Ti2CuAuSi4 (P-4m2): adjusting the pressure to reach a set lattice parameter a

Suppose we need Ti2CuAuSi4 (P-4m2) with a lattice parameter a of 3.558 Å, within 0.004 Å. Which pressure achieves this? Calculations with MACE-MPA-0 in MACE will tell. Calculations are available only at the following settings: 0, 5, 10 and 15 GPa.

A first calculation at 0 GPa returns 3.618 Å. So far the result is too high. We know that pressure usually shortens the lattice parameters. Following that, the next run uses 10 GPa and yields 3.556 Å. That value lies close enough to the target of 3.558 Å, and the search stops after two runs.